The aim is to find the biaxial strain in the (0001) plane at which YScGaN3 (P3m1) has a minimum direct gap of 2.91 eV, to within 0.03 eV. Calculations were performed with HSE06 using VASP. Structural relaxation was carried out separately, with PBEsol, before the properties were computed. Results exist for the settings -3.6, -2.4, -1.2 and 0 % only. Intermediate settings were not computed.

Starting at 0 %, the value obtained is 2.96 eV.

The search began at the end of the range of settings. That result exceeded the target, which leaves settings in only one direction. Accordingly, -1.2 % followed, with a result of 2.83 eV.

The closest result, 2.96 eV, was obtained with 0 %, but it is not within the tolerance. Neither is the result of the neighbouring setting. The two settings, -1.2 % and 0 %, give values on either side of 2.91 eV, and a linear estimate places the target at approximately -0.5 %.